Among 12 crystals that contain aluminium, which one has a minimum direct gap of 1.2 eV (within 0.1 eV)? We compute candidates singly with optB88-vdW in CP2K 2026.2.

We start from the known mean atomic mass of all candidates:

<table>
<tr><th>candidate</th><th>structure</th><th>mean atomic mass (u)</th></tr>
<tr><td>Li2Al2SeS3</td><td>C2</td><td>30.37</td></tr>
<tr><td>Al2GaP3</td><td>I-4m2</td><td>36.10</td></tr>
<tr><td>GaAlAs2</td><td>P-4m2</td><td>61.64</td></tr>
<tr><td>Al2O3</td><td>R3m</td><td>20.39</td></tr>
<tr><td>Al2GaSb3</td><td>Imm2</td><td>81.49</td></tr>
<tr><td>AlB3P2N2</td><td>Pmm2</td><td>18.67</td></tr>
<tr><td>AlBN2</td><td>R3m</td><td>16.45</td></tr>
<tr><td>LiAlTe2</td><td>I-42d</td><td>72.28</td></tr>
<tr><td>Y2AlN3</td><td>Immm</td><td>41.14</td></tr>
<tr><td>AlCuO2</td><td>P6_3/mmc</td><td>30.63</td></tr>
<tr><td>AlInAsP</td><td>P3m1</td><td>61.92</td></tr>
<tr><td>AlCl3</td><td>C2/m</td><td>33.33</td></tr>
</table>

Earlier results on crystals that contain aluminium guide the search. In that group, crystals whose mean atomic mass is higher mostly have a smaller minimum direct gap. First we compute AlInAsP and find a minimum direct gap of 0.5 eV. Too low, so we turn to a lower mean atomic mass and pick GaAlAs2 (61.64 u). The result is 0.8 eV. Since the value is too low, we choose Y2AlN3, with a lower mean atomic mass of 41.14 u, and obtain 1.2 eV. The result satisfies the target 1.2 eV, so the search ends here. It takes three runs.